The search covers 13 crystals that contain niobium, looking for a formation energy of -0.62 eV/atom give or take 0.03 eV/atom. Each candidate is calculated in turn, with PBE+D3(BJ) in GPAW.

The volume per atom of every candidate is already known from earlier calculations. The values are these.

```
candidate    structure  volume per atom (Å³)
NbReSe4          P-6m2                 20.08
NbSbP2Cl2        P-6m2                 23.62
NbPS4            P-6m2                 18.03
NbWTe4              Cm                 24.49
NbInP2Br2         P2/m                 24.31
NbSeS              R3m                 19.64
Nb3VSe4S4         P3m1                 19.40
NbSbBr            P3m1                 23.01
NbMo3Te4Se4       P3m1                 22.05
Nb2TeS3           P3m1                 20.14
TaNbV2Se10          Cm                 27.14
NbReWSnS8         Pmm2                 18.82
NbReWS6             Cm                 17.47
```

Earlier results suggest a rule for crystals that contain niobium. Those with a larger volume per atom mostly show a higher formation energy, and the next candidate is picked accordingly.

The first candidate is NbReSe4, with a formation energy of -0.51 eV/atom. That is too high, so next comes a crystal with a smaller volume per atom: NbReWSnS8, at 18.82 Å³. It gives -0.61 eV/atom. The answer is NbReWSnS8, at -0.61 eV/atom. Two runs were needed.